The target is a transverse speed of sound of 2.9 km/s, with a tolerance of 0.1 km/s, and the candidates are 13 crystals of space group R-3. Their transverse speed of sound is calculated one by one with r2SCAN in the unnamed plane-wave code.

Each candidate's mean atomic mass is known from the outset and is listed below.

```
candidate	mean atomic mass (u)
Lu6AlGaO12	66.93
TiMnF6	27.10
Sn	118.71
Al3InO6	29.18
Si	28.09
ScAl3O6	22.19
CoPtH6	32.51
MgGeO3	28.99
Pd3PtSe8	95.51
PdPt3Te8	142.71
MnNiF6	28.45
Al3GaO6	24.67
CoPtF6	46.00
```

Earlier results for crystals of space group R-3 indicate that a higher mean atomic mass mostly goes together with a lower transverse speed of sound. The choice of candidates was based on this. The search begins with MgGeO3, for which the calculation gives 4.7 km/s. This is too high, so a crystal with a higher mean atomic mass is tried next: Lu6AlGaO12, whose mean atomic mass is 66.93 u. It gives 2.9 km/s. This crystal therefore meets the target of 2.9 km/s, and no further candidates need to be examined.